To find out which pressure brought the lattice parameter a of Ca2TaSbO6 (I4/m) to 5.741 Å (within 0.005 Å), I did a series of calculations in the unnamed plane-wave code with PBE. The calculations could only be run at 0, 2, 4 and 6 GPa.

The starting point was 0 GPa, and the run there gave 5.780 Å. Since pressure usually shortens the lattice parameters and the current value was too high, the next run went to 2 GPa. That run gave 5.744 Å. With 5.744 Å at 2 GPa, the target of 5.741 Å was met, after two runs.